At what share of Al replaced by Sc does the refractive index of AlBN2 (P3m1) reach 2.573 within 0.030? Runs with PBEsol in VASP 6.6.1 settle this. Calculations are available only at 0, 33.3, 66.7 and 100 %, so the answer must be chosen from these settings.

Starting at 100 % gives 2.793. The opening run, at the outermost setting, returned a value that is too high. The remaining candidates all lie on one side of it, so 33.3 % follows, with a result of 2.406. A linear estimate from the last two results puts the target at about 62 %, so the run is made at 66.7 %, the closest setting available, and gives 2.594. The result is within the tolerance, which ends the search after three runs.